Question: which of 12 crystals that contain gallium has a band gap of 1.87 eV, within 0.10 eV? We calculate the band gap with LDA in GPAW, one candidate at a time. Before these calculations, the structures had been relaxed with PBE.

The table lists the known mean atomic mass of each candidate.

```
candidate           mean atomic mass (u)
AlGa3In2Sb6 (Cm)                    99.7
GaFe3O6 (R3)                        33.3
YGaIn2O6 (R3)                       48.4
Ga3In3Sb5P (Cm)                     99.5
Ga6AsP5 (Pmm2)                      54.0
Ti2GaFeCo2 (Cmcm)                   56.5
GaInB2N4 (Pm)                       32.8
Ga2InN3 (Immm)                      49.4
YAl4GaN6 (Cm)                       29.2
GaAlSb2 (Cm)                        85.1
Ga2Tl2Te3Se (Cmcm)                 126.2
ScAlGa2N4 (P3m1)                    33.4
```

In earlier results for crystals that contain gallium, mean atomic mass and band gap mostly move in opposite directions: a higher mean atomic mass, a smaller band gap. That tells us where to look.

Starting with Ti2GaFeCo2, we get a band gap of 0.00 eV. Since that is too low, we pick a crystal with a lower mean atomic mass, namely YAl4GaN6 at 29.2 u. It gives 2.77 eV. A straight line through the last two results puts the target at a mean atomic mass of about 38.1 u. Of the candidates left, ScAlGa2N4 comes nearest, at 33.4 u, and gives 2.43 eV. Above target. Next is YGaIn2O6, with a higher mean atomic mass of 48.4 u. Result: 1.89 eV. That matches the target of 1.87 eV, so this crystal is the one, found after four runs.